The question here is which of 8 crystals of three elements reaches a band gap of 2.013 eV, within 0.090 eV. Candidates are calculated one after the other with DSH, using the unnamed code. All crystal structures in this set come from an earlier relaxation with r2SCAN.

Below, the candidates are listed with their mean atomic mass, which did not need to be calculated for the search.

```
candidate           mean atomic mass (u)
CaWS4 (I4_1/a)                        59
BiFeO3 (R3c)                          63
AlCuS2 (P6_3/mmc)                     39
Ga2TeS2 (I4_1md)                      66
AlCuO2 (P6_3/mmc)                     31
TaCd2N3 (C2/m)                        75
AlCuSe2 (P6_3/mmc)                    62
YScO3 (Pmn2_1)                        36
```

Within crystals of three elements, previous results show an opposite trend between the two properties: as the mean atomic mass increases, the band gap mostly decreases. The next candidate is chosen with this in mind.

First, AlCuSe2 is calculated. Its band gap is 2.211 eV. That is above the target. The next candidate therefore has a higher mean atomic mass: BiFeO3, at 63 u, which gives 4.010 eV. Contrary to the rule of thumb, BiFeO3 moved the result away from the target. The mean atomic mass alone does not decide the outcome, and the search goes on. To bring the result down, the search picks a crystal with a higher mean atomic mass: TaCd2N3 (75 u). It gives 2.067 eV. This is the crystal that was looked for, found after three runs.